# Searching films with (111) faces for a given net spin moment per atom

Out of 9 films with (111) faces, which one has a net spin moment per atom of 1.47 μB, to within 0.05 μB? I calculated the candidates one by one with PBEsol in SIESTA. All structures used here come from an earlier relaxation with PBE.

Earlier calculations give the density of states near the Fermi level for every candidate, listed below.

```
candidate       crystal structure                    film  DOS within 0.2 eV of the Fermi level (states/eV per atom)
MnNi3(111)             Cu3Au type                   8.2 Å                                                      1.134
FeNi3(111)             Cu3Au type                   8.2 Å                                                      0.858
MnNi6Pt(111)                    –  8 Å, Mn at the surface                                                      1.330
Fe(111)                       bcc                   7.4 Å                                                      1.031
FeNi6Pt(111)                    –  8 Å, Fe at the surface                                                      1.425
VPt3(111)              Cu3Au type                  13.6 Å                                                      1.209
Fe3Pt2Os3(111)                  –  9 Å, Os at the surface                                                      1.060
Fe3Pt(111)                      –  9 Å, Fe at the surface                                                      1.196
Fe3Ni3Pt2(111)                  –  9 Å, Ni at the surface                                                      0.984
```

Earlier results for films with (111) faces suggest that a higher density of states near the Fermi level usually goes with a smaller net spin moment per atom, and we use that to guide the choice.

The first candidate, Fe3Pt2Os3(111), gives 0.95 μB.

The value is below the target. A crystal with a lower density of states near the Fermi level is needed, so I took Fe3Ni3Pt2(111) (density of states near the Fermi level of 0.984 states/eV per atom), and it gives 1.47 μB.

With this result the crystal counts as a match for 1.47 μB, and no further candidates need to be checked.